This entry tracks a search for the pressure that brings the band gap of Mg2ZnCdO4 (R3m) to 1.41 eV, within 0.01 eV, using revTPSS calculations in VASP 6.6.1. Be aware that the structures were not relaxed with the same method. The relaxation was done earlier with PBE. Calculations are available only at the following settings: 0, 1.5, 3 and 4.5 GPa.

At 0 GPa, the starting point, the result is 1.35 eV. The first run sat at one end of the available settings and its value came out too low. That leaves only the settings on one side, so the next run uses 1.5 GPa, which gives 1.38 eV. From the last two runs, a linear estimate places the target at about 3.0 GPa. At 3 GPa, the closest available setting, the result is 1.41 eV. That is close enough to the target of 1.41 eV, and the search ends.